At which biaxial strain in the (100) plane does ZnAgPt2 (Pmmm) have a Fermi velocity of 8.32 ×10⁵ m/s, to within 0.02 ×10⁵ m/s? We address this with r2SCAN calculations in the unnamed plane-wave code. The set of possible settings was limited to -2, -1, 0, +1 and +2 %.

At -2 %, the calculation yields 8.72 ×10⁵ m/s.

Since the first setting lies at one end of the range, a result that is too high leaves only one side open. The search moves to -1 %. This run gives 8.69 ×10⁵ m/s.

The target has not yet been reached in this direction. We go on to 0 %. The result is 8.60 ×10⁵ m/s.

The last two runs suggest, on a straight line, a setting of about +3.1 %. The closest available choice is +2 %, which gives 8.33 ×10⁵ m/s.

The result is within the tolerance. No further runs are needed.